Adjusting the pressure to give LiVSe2 (R-3m) a chosen density of states at the Fermi level

The aim is a density of states at the Fermi level of 1.329 states/eV per atom for LiVSe2 (R-3m), within 0.009 states/eV per atom, by changing the pressure. Each setting was calculated with PBE, using SIESTA 5.4.2. For the crystal structures, a relaxation with another method, PBEsol, was done first. Keep in mind that we can only run the calculations at 0, 2, 4 and 6 GPa, so the answer has to be one of those settings.

I started at 0 GPa, which gives 1.452 states/eV per atom. Starting at an extreme setting has a useful consequence here: the value was too high, so every remaining candidate lies on the same side. The next run used 2 GPa and returned 1.390 states/eV per atom. Drawing a straight line through the last two results puts the target at roughly 4.0 GPa. The closest setting I could use is 4 GPa, and it gives 1.325 states/eV per atom. This is close enough to the target of 1.329 states/eV per atom, and the search ends after three runs.